## Screening sheets that contain selenium by electron affinity

The task is to find, among 11 sheets that contain selenium, a crystal whose electron affinity is 3.5 eV within 0.1 eV. Each candidate is calculated in turn with HSE06, using VASP. The structures used here come from an earlier relaxation with PBE+D3(BJ). Table: band gap for each candidate, taken from earlier calculations.

<table>
<tr><th>candidate</th><th>form</th><th>band gap (eV)</th></tr>
<tr><td>ZrHf3Se8</td><td>single layer</td><td>1.149</td></tr>
<tr><td>GaSe</td><td>turned 180°, Se over Se</td><td>2.567</td></tr>
<tr><td>P2Se3</td><td>single layer</td><td>2.692</td></tr>
<tr><td>Sb2Se3</td><td>3 layers</td><td>0.343</td></tr>
<tr><td>Al2SeS</td><td>single layer</td><td>2.873</td></tr>
<tr><td>TiSe2</td><td>single layer</td><td>1.395</td></tr>
<tr><td>HfSe2</td><td>single layer</td><td>1.205</td></tr>
<tr><td>BiSb3Te2Se4</td><td>single layer</td><td>1.316</td></tr>
<tr><td>HfSnSe2S2</td><td>2 layers</td><td>0.177</td></tr>
<tr><td>Sn2SeS3</td><td>4 layers</td><td>1.504</td></tr>
<tr><td>ZrSe2</td><td>5 layers</td><td>0.853</td></tr>
</table>

Guide for the search: in earlier results for sheets that contain selenium, a larger band gap mostly came with a smaller electron affinity.

For the first candidate, BiSb3Te2Se4, the result is 4.5 eV.

The value exceeds the target. A crystal with a larger band gap is next, GaSe with 2.567 eV, and it gives 3.5 eV.

This crystal is the one sought, and the search ends.